Using LDA in CP2K 2026.2, we calculate the mean nearest-neighbour distance of 15 crystals of space group P6_3/mmc one after the other until one reaches 2.02 Å within 0.04 Å.

The following table lists the mean atomic mass of each candidate, which is known beforehand.

```
candidate,mean atomic mass (u)
GaAgO2,52
SiC,20
InNi2,77
SnTe,123
InCuO2,53
Zr2InC,77
InTe,121
Al,27
Ti2Al3C4,25
Ni2Si,48
YCuO2,46
MnCoGe,62
MnCoSi,47
MnCoSn,78
V3Sn,68
```

Earlier results for crystals of space group P6_3/mmc show that those with a higher mean atomic mass mostly have a larger mean nearest-neighbour distance. This guides the choice of candidates. A first calculation, for Al, returns 2.79 Å. This result is too high, so we turn to a crystal with a lower mean atomic mass: SiC, whose mean atomic mass is 20 u. It gives 1.77 Å. The last two results, joined by a straight line, point to a mean atomic mass of about 22 u. Of the candidates left, Ti2Al3C4 (25 u) comes closest, and its calculation returns 2.01 Å. Here the result agrees with the target of 2.02 Å, which identifies this crystal as the one sought.